Exercise: find the biaxial strain in its plane for which the minimum direct gap of Zr4Se3S5 (single layer) equals 0.852 eV to within 0.020 eV. We use PBEsol, as implemented in GPAW. The calculations are limited to the settings 0, +0.8, +1.6 and +3.2 %.

At 0 %, the calculation gives 0.662 eV. A first result below the target at the outermost setting leaves only one direction open. The search therefore turns to +1.6 % and finds 0.855 eV. That is close enough to 0.852 eV. No further run is needed. A finer estimate by interpolation puts exactly 0.852 eV at about +1.575 %.